Candidates: 12 crystals of the CdI2 type. Target elastic constant C33: 285.1 GPa, within 9.0 GPa. Method: MACE-MPA-0 in MACE 0.3.16, one candidate at a time.

Earlier calculations supply the volume per atom for each candidate. The table below gives them.

```
candidate  volume per atom (Å³)
TiNb2                      17.9
TaMo2                      16.4
Ta2Ag                      17.9
Ta2B                       14.6
TiMo2                      15.8
CoCu2                      11.6
SrSi2                      23.3
Co2Cu                      11.3
Co2Ni                      10.9
Co2Ir                      12.4
CoNi2                      11.0
NbRe2                      16.6
```

Earlier results cover crystals of the CdI2 type. In these, the elastic constant C33 is mostly lower where the volume per atom is larger. The search uses this as a guide.

1. First up: CoNi2, with a calculated elastic constant C33 of 386.7 GPa.
2. The value lies above the target. A candidate with a larger volume per atom is needed. TiMo2, at 15.8 Å³, gives 280.0 GPa.

This crystal meets the target of 285.1 GPa. The search stops.